**Effective hole mass screening of crystals of space group Cmmm**

We calculate the effective hole mass of 13 crystals of space group Cmmm one by one with PBEsol in VASP 6.6.1 until one lands within 0.06 mₑ of 0.67 mₑ.

For each candidate, the band gap is known from earlier calculations and appears in the following table.

```
candidate,band gap (eV)
Cs2Pb2IBr5,1.46
Mg2AlTlI8,0.39
NbGaO4,1.57
SiGe2SnO8,1.78
HfSiSn2O8,2.17
NbTlO4,1.36
TiGe2SnO8,1.67
GeTeO4,0.44
NbInO4,2.03
HfSi2SnO8,2.78
Y4TeSeO4,1.55
BiSbO4,0.85
BaCa2Ti3O9,1.77
```

Among crystals of space group Cmmm, those with a larger band gap mostly have a larger effective hole mass, according to earlier results. We use this to choose the next candidate.

We start with NbTlO4, which gives 2.14 mₑ. To bring the value down, we pick a crystal with a smaller band gap, Mg2AlTlI8 at 0.39 eV. It gives 0.47 mₑ. The straight line through the two latest results hits the target near a band gap of 0.51 eV. GeTeO4, at 0.44 eV, is the nearest remaining choice and returns 0.55 mₑ. To raise the value, we pick a crystal with a larger band gap, BiSbO4 at 0.85 eV. It gives 0.68 mₑ. That value meets the target, which identifies this crystal and ends the search.